**Which of the crystals of space group Cm has the mean nearest-neighbour distance I want?**

My aim was a crystal with a mean nearest-neighbour distance of 2.3659 Å, within 0.0300 Å, chosen from 12 crystals of space group Cm. I calculated each candidate's mean nearest-neighbour distance in turn with PET-OMAD-S in UPET 0.3.1. Each candidate's mean atomic mass was available before the search:

\begin{tabular}{lr}
\hline
candidate & mean atomic mass (u) \\
\hline
Al5Ga3As4P4 & 48 \\
Al2In3SbN4 & 58 \\
Ga3AlN4 & 37 \\
NaLaZn2Ag2 & 85 \\
Cd5Te3Se2 & 110 \\
Mg4ZnHgSe2S4 & 54 \\
Sc3Zn2Ga3CdO12 & 37 \\
Al3In3As2P4 & 58 \\
AlGa2P3 & 43 \\
TaNb2VC2 & 74 \\
Ge5SnC6 & 46 \\
TaNb3As2N2 & 80 \\
\hline
\end{tabular}

For crystals of space group Cm, earlier results show a clear tendency: a higher mean atomic mass mostly comes with a larger mean nearest-neighbour distance. I let this guide the choice.

The first candidate is Al3In3As2P4, and its mean nearest-neighbour distance comes out as 2.4208 Å. The result is above the target, so I picked Mg4ZnHgSe2S4, whose mean atomic mass is lower at 54 u. It gives 2.4393 Å. Against the rule of thumb, the result for Mg4ZnHgSe2S4 drifted away from the target. The mean atomic mass alone does not decide, and I went on. Since the value is too high, I chose Al5Ga3As4P4, with a mean atomic mass of 48 u, which is lower. The result is 2.3651 Å. With this, the search is over: this crystal is the one I was after.